Target: a volume per atom of 12.444 Å³, within 0.300 Å³, among 9 crystals of three elements. Calculations run one candidate at a time, with MACE-MPA-0 in MACE 0.3.16. Each candidate is listed with its mean atomic mass, which is already known.

| candidate | mean atomic mass (u) |
|---|---|
| Al4AuPd (R-3m) | 68.6 |
| Zr4Nb2N3 (C2/m) | 65.9 |
| HfPd4Si (Pmmn) | 105.4 |
| Ti3W2Si3 (P6_3/mcm) | 74.4 |
| HfVO4 (I4_1md) | 48.9 |
| NbCrTe4 (Cmmm) | 109.2 |
| CuWO4 (P2/c) | 51.9 |
| Ge3SnO8 (Cmmm) | 38.7 |
| LaTaO4 (P-4m2) | 64.0 |

Guide for the choice: in earlier results for crystals of three elements, mean atomic mass and volume per atom mostly rise together, a higher mean atomic mass with a larger volume per atom. First candidate: Al4AuPd, with a volume per atom of 17.954 Å³. That is too high, so the next candidate should have a lower mean atomic mass: HfVO4, with 48.9 u, which gives 11.604 Å³. The last two results give a linear estimate of about 51.5 u for the mean atomic mass. Among the remaining crystals CuWO4 is closest, at 51.9 u. It gives 11.624 Å³. Since the value is too low, LaTaO4 is tried next for its higher mean atomic mass of 64.0 u. It gives 12.629 Å³. The search ends here, with this crystal as the answer.